### Finding a target electron affinity among films with (001) faces

Goal: an electron affinity of 4.339 eV, within 0.090 eV. Candidates: 11 films with (001) faces. Method: r2SCAN in VASP 6.6.1, one candidate per run. These calculations start from structures relaxed with PBE. Earlier calculations give the band gap of each candidate:

```
candidate	crystal structure	film	band gap (eV)
Si3Ge(001)	C2/m	13.4 Å, H-capped	1.222
CoSe2(001)	Pa-3	5.8 Å	0.441
BaAg2SnSe4(001)	I222	12.9 Å	0.920
Li2CO3(001)	C2/c	5.8 Å	5.717
SiO2(001)	P4_32_12	8.8 Å	4.147
VO2(001)	P4_2/mnm	4.3 Å	0.224
LaNbO4(001)	I4_1/a	11.7 Å	4.286
KSbS2(001)	C2/c	14.8 Å	1.645
MgO(001)	Pm-3n	6.6 Å	0.795
TiO2(001)	–	7 Å, O at the surface	1.869
GeO2(001)	rutile	7.3 Å	0.905
```

Earlier results for films with (001) faces give a useful rule. A larger band gap mostly comes with a smaller electron affinity. So the band gap guides the choice.

1. First candidate: LaNbO4(001). Result: 2.914 eV.
2. This is too low. So the next crystal should have a smaller band gap. We take TiO2(001), with band gap 1.869 eV. It gives 4.644 eV.
3. Too high. We move to a larger band gap and pick SiO2(001), whose band gap is 4.147 eV. This gives 4.297 eV.

So this is the crystal we were looking for.